### Selecting a crystal by defect formation energy from carbon interstitials

To find which of 10 carbon interstitials has a defect formation energy of 0.875 eV within 0.200 eV, I calculated the candidates one by one using UPET 0.3.1 at the PET-OMat-S level. For each candidate, the maximum shift of a host atom was already available from earlier calculations. These values are as follows.

| candidate | crystal structure | defect | max. shift of a host atom (Å) |
|---|---|---|---|
| Fe | bcc | C interstitial, cell of 33 atoms | 0.3 |
| Ti4TeS3 | P-6m2 | C interstitial, cell of 33 atoms | 0.8 |
| BaPtSi3 | I4mm | C interstitial, cell of 26 atoms | 0.5 |
| MnB2 | P6/mmm | C interstitial, cell of 25 atoms | 0.4 |
| GeC | zinc blende | C interstitial, cell of 55 atoms | 0.6 |
| Co23B6 | Fm-3m | C interstitial, cell of 30 atoms | 0.5 |
| Si4Ge3Sn2C3 | Pmm2 | C interstitial, cell of 25 atoms | 1.4 |
| Lu2MnS4 | spinel | C interstitial, cell of 29 atoms | 1.5 |
| MgAl3B8 | Pmmm | C interstitial, cell of 49 atoms | 0.7 |
| Pd | hcp | C interstitial, cell of 37 atoms | 0.0 |

Among carbon interstitials, a larger maximum shift of a host atom has mostly gone with a higher defect formation energy in earlier results. This guided the choice of candidates. A first calculation for the C interstitial in Pd gave 0.120 eV. The value was too low. The C interstitial in Fe has a larger maximum shift of a host atom (0.3 Å) and gave 0.828 eV. Its value matches the target of 0.875 eV within the tolerance, so this is the crystal I was looking for.